At which share of As replaced by Sb does the lattice parameter a of Cs2MgAsI (Ima2) reach 10.5969 Å, within 0.0100 Å? Calculations with PET-OMAD-S in UPET 0.3.1 answer this. Calculations are available only at the following settings: 0, 25, 50, 75 and 100 %.

The first run, at 25 %, gives 10.6459 Å. The value is too high. Since one run cannot tell us in which direction to move, we try a second setting, 50 %, and obtain 10.7033 Å. Taking the last two runs and joining them with a straight line, we expect the target at roughly 4 %. The closest available setting, 0 %, gives 10.6003 Å. The search therefore ends after three runs, since the result is within the tolerance.